### Selecting from crystals that contain selenium by longitudinal speed of sound

Among 9 crystals that contain selenium, the aim is a longitudinal speed of sound of 4.395 km/s within 0.080 km/s. Candidates are calculated one after another with MACE-MPA-0+D3(BJ) in MACE 0.3.16.

Known values of volume per atom, from earlier calculations, are collected in the table below for all candidates.

```
candidate     structure  volume per atom (Å³)
Li4GaIn3Se8         R3m                 24.92
Sc3SbTe4Se2          Pm                 27.35
Bi5Sb3Se12           Pm                 27.70
Mg3Zn2Se5        I4/mmm                 19.35
Zn2Cd2TeSe2S       P3m1                 26.29
La2SeO6            C2/c                 14.34
TiPtSe2S2          P2/m                 19.53
LaLuSe3            Pnma                 26.43
Al5AgSe8          F-43m                 21.39
```

Among crystals that contain selenium, a larger volume per atom has mostly gone with a lower longitudinal speed of sound in earlier results, and the search uses this as a guide.

1. For La2SeO6, the first candidate, the result is 5.399 km/s.
2. This is too high, so a crystal with a larger volume per atom comes next: Mg3Zn2Se5, whose volume per atom is 19.35 Å³. It gives 5.104 km/s.
3. With the value above the target, Al5AgSe8 is tried next for its larger volume per atom of 21.39 Å³. The result is 4.654 km/s.
4. The next candidate, Li4GaIn3Se8, has a larger volume per atom (24.92 Å³), as the last result was too high. It gives 3.524 km/s.

For a target of 4.395 km/s, the expected volume per atom range is 21.39 Å³ to 24.92 Å³, given the results so far and the rule that steered the search. Among the candidates not yet tried, none lies in it. The closest computed value is 4.654 km/s, belonging to Al5AgSe8.